This section searches 8 crystals that contain rhodium for a crystal with a net spin moment per atom of 0.822 μB, to within 0.050 μB. Each candidate in turn is calculated in VASP 6.6.1 with LDA. Before these calculations, all structures were relaxed with PBEsol. Each candidate has a density of states near the Fermi level known from earlier calculations. These values appear in the following table.

```
candidate	DOS within 0.2 eV of the Fermi level (states/eV per atom)
Mn2GaRh (P4/mmm)	0.96
FeRh (CsCl type)	1.23
CoPt2Rh (C2/m)	1.56
Fe4Co3Rh (P4/mmm)	1.00
CoRh (P3m1)	1.45
CoRh (R-3m)	1.38
MnRh2Sn (Heusler)	0.58
Fe2CoRh (Cmmm)	1.14
```

In the search that follows, one guide is the trend seen earlier for crystals that contain rhodium: where the density of states near the Fermi level is higher, the net spin moment per atom is mostly smaller.

We begin with Fe4Co3Rh, which gives 2.126 μB. Above the target as it is, this result calls for a crystal with a higher density of states near the Fermi level. The choice falls on CoPt2Rh, with 1.56 states/eV per atom, which gives 0.640 μB. The linear estimate from the last two results is a density of states near the Fermi level of about 1.49 states/eV per atom. Closest to this among those left is CoRh (P3m1) at 1.45 states/eV per atom, giving 0.852 μB. Since this falls within the tolerance, the search is complete and this crystal is the answer.